Calculations with r2SCAN0 in VASP are used to find out at which strain along [0001] under uniaxial stress the band gap of BaTiB2O6 (R-3) equals 5.44 eV, within 0.01 eV. A relaxation with PBEsol preceded these calculations and provided the crystal structures. Only the following settings are available for runs: 0, +1, +2 and +3 %.

A first calculation at 0 % yields 5.38 eV.
An initial calculation at the limit of the range gave a value below the target. Only settings in one direction are therefore left, and +1 % follows with 5.41 eV.
A straight line through the last two runs reaches the target at about +2.0 %. The nearest available setting is +2 %, which gives 5.44 eV.
We have reached the target of 5.44 eV within the tolerance, which ends the search.